## Finding a crystal with a given lattice parameter a among crystals of space group Pmmm that contain ruthenium

The task is to find which of 10 crystals of space group Pmmm that contain ruthenium has a lattice parameter a of 2.4891 Å, within 0.0500 Å. For this, the lattice parameter a of one candidate after another is calculated with PBEsol, using GPAW 26.7.0. Before the search is started, the mean atomic mass is known for every candidate, as shown below.

\begin{tabular}{lr}
\hline
candidate & mean atomic mass (u) \\
\hline
Co3Cu2Ru & 67 \\
TiTaCoRu & 97 \\
TiCoRuMo & 76 \\
Al8Co3Ru5 & 56 \\
Co3Ni2Ru & 66 \\
Ru3Mo & 100 \\
TaCoIrRu & 133 \\
CoNiPtRu & 103 \\
TaCoRhRu & 111 \\
TaRuO4 & 58 \\
\hline
\end{tabular}

Among crystals of space group Pmmm that contain ruthenium, a higher mean atomic mass has mostly been found together with a larger lattice parameter a in earlier results. The search is guided by this rule.

The first candidate is TaCoIrRu, for which a lattice parameter a of 3.7685 Å is obtained. The result lies above the target. For this reason Co3Ni2Ru is taken next, as its mean atomic mass is lower (66 u). A value of 2.4841 Å is obtained. Since the result is close enough to the target, 2.4891 Å, this crystal is taken as the answer.